This section describes a search for the strain along [0001] under uniaxial stress that brings the mean nearest-neighbour distance of HfTi3AlN3 (P-3m1) to 2.1778 Å, with a tolerance of 0.0004 Å. All runs use LDA in GPAW 26.7.0. The available settings are limited to -1, -0.5, 0, +0.5 and +1 %, and no runs are possible at other values.

The initial setting is 0 %, for which the calculation gives 2.1800 Å.

The value obtained so far is too high. Since stretching a crystal usually moves its atoms apart, the next run is made with −0.5 %, which gives 2.1779 Å. This is within the tolerance around the target of 2.1778 Å, and the search is ended after two runs.